We searched 11 crystals that contain sulfur for one with a density of 1.886 g/cm³, within 0.200 g/cm³, computing the density of each candidate in turn with PBE in VASP. For each candidate the mean atomic mass was known beforehand, as the table shows.

```
candidate,mean atomic mass (u)
NdBi2S3 (Cmmm),109.73
Bi3S2 (R-3m),138.21
Mg2ZnS3 (P-4m2),35.03
Ca2SiS6 (Fm-3m),33.40
ZnS (zinc blende),48.72
Cd2SeS (P-4m2),83.96
Ge2S (Pnnm),59.11
Cu2ZnSnS4 (I-4),54.93
PbS (Cmc2_1),119.63
WTeS5 (P4/mmm),67.39
Li2BeS2 (P3m1),17.40
```

The choice is guided by earlier results for crystals that contain sulfur, in which a higher mean atomic mass mostly came with a higher density. A first calculation for PbS yields a density of 7.301 g/cm³. This is too high, so we turned to a crystal with a lower mean atomic mass: Li2BeS2, whose mean atomic mass is 17.40 u, gives 1.762 g/cm³. The result falls within the tolerance, so this is the crystal the search was looking for.